Choosing the pressure for a set lattice parameter a in HfTi2Pb3O9 (Cmmm)

The question is which pressure brings the lattice parameter a of HfTi2Pb3O9 (Cmmm) to 5.55 Å within 0.01 Å. It is answered by runs with PBEsol in VASP 6.6.1. The available settings are limited to 0, 2, 4 and 8 GPa.

The first run, at 0 GPa, gives 5.63 Å. So far the value is too high. It is known that pressure usually shortens the lattice parameters. This points to 4 GPa as the next setting. The result is 5.59 Å.

The linear estimate from the last two runs is about 8.0 GPa. The next run uses the nearest available setting, 8 GPa, and gives 5.55 Å. The run at 8 GPa gives 5.55 Å, which meets the target. The search took three runs.